## Screening germanium-doped crystals for a given substitution energy

The aim is to find, among 10 germanium-doped crystals, one whose substitution energy equals 1.3 eV within 0.1 eV. Candidates are calculated one at a time with SevenNet-0, using SevenNet 0.13.0.

Earlier calculations provide the distance to the site's neighbours of each candidate, listed as follows.

| candidate | crystal structure | defect | mean distance to neighbours (Å) |
|---|---|---|---|
| ScGa2InO6 | P-3m1 | Ge-doped, cell of 30 atoms | 1.8839 |
| Al4InSb5 | R3m | Ge-doped, cell of 30 atoms | 2.5101 |
| Al3AsP2 | Cm | Ge-doped, cell of 24 atoms | 2.4511 |
| Al4GaP5 | Imm2 | Ge-doped, cell of 30 atoms | 2.4247 |
| Al2PbO4 | Ama2 | Ge-doped, cell of 42 atoms | 1.7716 |
| TiAl | P4/mmm | Ge-doped, cell of 32 atoms | 2.8010 |
| AlGa3In2Sb6 | Pmm2 | Ge-doped, cell of 24 atoms | 2.5587 |
| In2O3 | R-3c | Ge-doped, cell of 30 atoms | 2.0069 |
| Ta2Si | I4/mcm | Ge-doped, cell of 24 atoms | 2.6632 |
| BN | – | Ge-doped, sheet, cell of 32 atoms | 2.1094 |

Among germanium-doped crystals, a larger distance to the site's neighbours mostly goes with a lower substitution energy, according to earlier results. The search uses this trend.

As the first candidate, Ge-doped In2O3 has a substitution energy of 0.7 eV. To raise the result, we select Ge-doped ScGa2InO6, with a smaller distance to the site's neighbours of 1.8839 Å. Its value is 1.3 eV. This matches the target of 1.3 eV, so the search ends with this crystal.